AlW6SiC4 (P-6m2): the strain along [1-100] under uniaxial stress that gives a density of 13.96 g/cm³ within 0.01 g/cm³ is sought. Each run uses MACE-MPA-0 in MACE 0.3.16. The available settings are -2, -1, 0, +1 and +2 %, and no others can be run.

First run at 0 % gives 13.91 g/cm³. Current result: too low. Because stretching a crystal usually lowers its density, -2 % is the setting to try next. The run gives 14.00 g/cm³. A straight line through the last two runs reaches the target near -1.1 %. Nearest available setting -1 % gives 13.96 g/cm³. That meets the target of 13.96 g/cm³ within tolerance. Search closed after three runs.